# Finding a crystal with a given band gap among crystals that contain germanium

Task: among 9 crystals that contain germanium, find one with a band gap of 2.57 eV, within 0.20 eV. Each candidate is calculated in turn with r2SCANh in VASP. The geometries used here were relaxed with another method, PBEsol. Each candidate's mean atomic mass is known in advance. It is given below.

| candidate | structure | mean atomic mass (u) |
|---|---|---|
| ZnGeAs2 | I-42d | 72.0 |
| Si2GeSn | Cm | 61.9 |
| SiGe6Sn | Pm | 72.8 |
| Si2Ge | Imm2 | 42.9 |
| Cd2GeO4 | I-42d | 51.6 |
| SiGe3 | Pmn2_1 | 61.5 |
| Mg2GeO4 | I-42d | 26.5 |
| ZrGeO4 | Pc | 38.0 |
| Si5Ge3 | P-43m | 44.8 |

The rule for crystals that contain germanium is simple. A higher mean atomic mass mostly comes with a smaller band gap. So mean atomic mass guides the search.

Start with ZrGeO4. The result is 5.12 eV.

This is too high, so we need a higher mean atomic mass. SiGe3 has 61.5 u. Its result is 0.83 eV.

Linear estimate for the mean atomic mass: about 52.0 u. Nearest remaining candidate: Cd2GeO4, with 51.6 u. Result: 2.43 eV.

So this is the crystal we wanted. It meets 2.57 eV.